We search among 11 crystals that contain platinum for one whose shear modulus equals 92 GPa to within 2 GPa. Each candidate is calculated in turn, using PET-OMat-S in UPET.

Before the search begins, it helps to recall the volume per atom of each candidate, which earlier calculations have already provided. These values are given in the following table.

| candidate | volume per atom (Å³) |
|---|---|
| Al3CoPtRu (P4mm) | 13.3 |
| NiPt3Si4 (Pm) | 14.5 |
| La2AlPt3 (R-3m) | 20.3 |
| Al7Pt (Fm-3m) | 15.6 |
| Mn4Fe3Pd3Pt2 (P2/m) | 14.1 |
| NiPt3 (Cu3Au type) | 14.5 |
| Mn2Fe2Ni7Pt5 (P2) | 12.9 |
| Pd3PtSi2Ge2 (Pm) | 15.9 |
| Al3Ga3CoNiPt2 (Pm) | 15.2 |
| FeCoPt (I4mm) | 13.0 |
| MnFePdPt (Pmmm) | 14.4 |

For crystals that contain platinum, earlier results suggest that the volume per atom and the shear modulus tend to move in opposite directions: a larger volume per atom mostly comes with a lower shear modulus. This guides the choice of candidates.

We start with Pd3PtSi2Ge2, for which the calculation gives 48 GPa.

Being below the target, the result points toward a smaller volume per atom, so we calculate Mn2Fe2Ni7Pt5 (12.9 Å³) and find 91 GPa.

Mn2Fe2Ni7Pt5 meets the target with 91 GPa, after two runs in all.